The goal is a minimum direct gap of 4.60 eV for AlInO3 (R32), within 0.02 eV. We look for the biaxial strain in the (10-10) plane that gives it. The runs use HSE06@PBE in GPAW. All structures had already been relaxed with PBEsol. The values here were calculated on those structures. Nothing between the listed points is computed. The available settings are -2, -1, 0, +1 and +2 %.

First try: 0 %. That gives 4.56 eV. That is too low. One run does not tell us which way to go, so we try -2 %. It gives 4.66 eV.

Use the last two points for a linear estimate. That gives about -0.8 %. The available setting nearest to it is -1 %, with 4.61 eV. That result falls inside the tolerance. The search ends here, with three runs in total.

Here are all the runs from above, in the order they were made.

```
strain (%)  minimum direct gap (eV)
0                              4.56
-2                             4.66
-1                             4.61
```